For TiO2 (P6_222), we look for the share of Ti replaced by Ge that gives a lattice parameter c of 6.10 Å, to within 0.02 Å. Each run is a PBE calculation in VASP. Only the settings 0, 33.3, 66.7 and 100 % are open to calculation, and no values in between can be tried.

At 33.3 %, the starting point, the result is 6.22 Å. This is too high, and a single run does not tell us which way to go. A second run at 0 % gives 6.32 Å. Drawing a straight line through the last two results, we expect the target at roughly 73 %. We run at 66.7 %, the closest available setting, and obtain 6.09 Å. This is within the tolerance, and the search ends here after three runs.